**Target volume per atom for Rb4TiPtF12 (P-3m1): a scan over biaxial strain in the (0001) plane**

We seek the biaxial strain in the (0001) plane for which the volume per atom of Rb4TiPtF12 (P-3m1) equals 15.959 Å³ within 0.020 Å³. The calculations are done with PET-MAD-S 1.6 using UPET. Calculations could be carried out at -2.4, -1.6, -0.8 and 0 % and at no other settings.

We begin at 0 %. The result is 16.058 Å³. The result so far is too high. It is known that stretching a crystal usually gives it more volume. The next run therefore uses -1.6 %. It gives 15.816 Å³. A linear estimate from the last two points puts the target near -0.65 %. We run at -0.8 %, the closest setting available. The result is 15.949 Å³. This value meets the target of 15.959 Å³ within the tolerance. The search is complete.

The runs described above are summarised here in the order in which they were performed.

| strain (%) | volume per atom (Å³) |
|---|---|
| 0 | 16.058 |
| -1.6 | 15.816 |
| -0.8 | 15.949 |